The pressure that gives Bi4Te4SeS (C2/m) a chosen lattice parameter b

The task is to find the pressure that brings the lattice parameter b of Bi4Te4SeS (C2/m) to 4.183 Å, within 0.009 Å. Each run uses PBE+D3(BJ) in VASP 6.6.1. Only the settings 0, 2, 4, 6 and 8 GPa are available for this search.

Starting at 0 GPa, the calculation gives 4.272 Å. The current value is too high. It is known that pressure usually shortens the lattice parameters. This points the search to 4 GPa, and the run there gives 4.180 Å. With this result inside the tolerance, the search concludes after two runs. Exactly 4.183 Å would follow at about 3.87 GPa, by interpolation between the runs.